Using PET-OMat-S in UPET 0.3.1, we calculate the Debye temperature of 14 crystals of four elements one by one until one reaches 477.79 K within 10.00 K. From earlier calculations, the mean nearest-neighbour distance of each candidate is known:

```
candidate            mean nearest-neighbour distance (Å)
Ta2MnFeO8 (Cm)                                    1.9139
TiCo6Si2Ge4 (P-6m2)                               2.4112
TaWMoAs3 (R3)                                     2.5778
MgCdCu2O4 (Pm)                                    1.9917
Ta3Nb3P2N4 (P1)                                   2.2752
ScAl2GaN4 (Cm)                                    1.9346
Al2Ga3SbAs4 (R3m)                                 2.5026
TaNb3Sb2As2 (Pmm2)                                2.6973
FeCo8Se3S5 (I4mm)                                 2.2219
HfTiNb2N4 (P2/m)                                  2.1824
HfVCo4Si4 (Cmmm)                                  2.3417
FeCoSiGe (P4mm)                                   2.4264
Li6VPO8 (Pm)                                      1.7682
AlGa3In2N6 (Cm)                                   1.9785
```

Among crystals of four elements, a larger mean nearest-neighbour distance mostly goes with a lower Debye temperature, according to earlier results. The search uses this to pick the next candidate.

The first candidate is AlGa3In2N6, and its Debye temperature comes out as 541.39 K. Too high. The next candidate, HfTiNb2N4, has a larger mean nearest-neighbour distance (2.1824 Å) and yields 542.39 K. Against expectation from the mean nearest-neighbour distance, the value for HfTiNb2N4 lies further from the target. We carry on with the search. Since the value lies above the target, we choose a larger mean nearest-neighbour distance and calculate HfVCo4Si4 (2.3417 Å), which gives 478.78 K. That matches the target of 477.79 K, and the search stops after three runs.